### Finding the biaxial strain in the (001) plane that gives Si2GeN4 (Cc) a chosen volume per atom

For Si2GeN4 (Cc), the question is at which biaxial strain in the (001) plane the volume per atom reaches 10.202 Å³, within 0.020 Å³. Calculations with PBE in VASP 6.6.1 answer it one run at a time. Only the following settings can be computed: -3, -2, -1 and 0 %.

The search opens at 0 %, with a result of 10.345 Å³.
It is known that stretching a crystal usually gives it more volume. Because the result obtained so far is too high, the next run uses -1 %, and it yields 10.198 Å³.
At -1 % the result is 10.198 Å³, which meets the target of 10.202 Å³. The search took two runs.